For RbF (rock salt), we look for the pressure that gives a bulk modulus of 44.12 GPa, to within 0.70 GPa. Each run is a PBEsol calculation in VASP. The choice is restricted to 0, 1, 2 and 3 GPa, since these are the only settings at which a run can be made.

At 0 GPa, the starting point, the result is 29.60 GPa. An extreme setting was used first, and it produced a value below what we want. The search can only go one way from there. The next run, with 2 GPa, gives 39.40 GPa. A linear estimate from the last two runs puts the target near 3.0 GPa. The nearest setting we can use is 3 GPa, and it gives 44.26 GPa. This result lies within the tolerance, which completes the search.

The table below lists all runs described above, in the order in which they were carried out.

```json
[
  {"pressure (GPa)": 0, "bulk modulus (GPa)": 29.60},
  {"pressure (GPa)": 2, "bulk modulus (GPa)": 39.40},
  {"pressure (GPa)": 3, "bulk modulus (GPa)": 44.26}
]
```